Using PBE+D3 in VASP, we search for the thickness of a film with (100) faces at which the ionisation energy of Al2O3 (C2/m) lies within 0.010 eV of 6.809 eV. Before these calculations, the structures were relaxed with PBEsol, a different method. In this exercise the calculations can be carried out only at the settings 5.7, 11.5, 17.2 and 22.9 Å, so the answer must be chosen from among these values.

Our first run is made at 22.9 Å, and it gives 6.761 eV. The first run sat at the very edge of the available settings, and its value came out too low. That leaves only one direction in which to move, so the next run uses 11.5 Å. The result is 6.915 eV. The target therefore lies between the results at 11.5 Å and 22.9 Å, so the next run is at 17.2 Å, which lies between them. It gives 6.809 eV. This falls within the tolerance, and with it the search ends after three runs in all.